## Screening crystals that contain cadmium for a given elastic constant C13

The task is to find, among 8 crystals that contain cadmium, a crystal whose elastic constant C13 is 47.45 GPa within 3.00 GPa. Calculations with SevenNet-0 in SevenNet 0.13.0 treat one candidate after another.

The table lists the formation energy of every candidate, taken from earlier calculations.

```
candidate       structure  formation energy (eV/atom)
MgGaCd              I-4m2                        0.07
Ba3Mg2CdB3O9F3         R3                       −2.82
ScAlCd4O7        P6_3/mmc                       −1.83
MgCdSn2O6              R3                       −1.77
Cd2Pd              I4/mcm                       −0.32
MgCd3Te2Se2          P3m1                       −0.69
Zn2Cd2TeSe3          P3m1                       −0.61
MgZnCdO3             P3m1                       −1.67
```

Earlier results for crystals that contain cadmium show that those with a higher formation energy mostly have a lower elastic constant C13. This guides the choice among the candidates. We begin with MgZnCdO3. Its elastic constant C13 comes out as 107.71 GPa. Since the value exceeds the target, MgGaCd follows, with a higher formation energy of 0.07 eV/atom. It yields 34.02 GPa. Based on a straight line through the last two values, the target lies at a formation energy of approximately −0.25 eV/atom. The closest candidate not yet calculated is Cd2Pd, at −0.32 eV/atom, and its result is 48.85 GPa. The search stops here, since this crystal meets the requirement. It took three runs.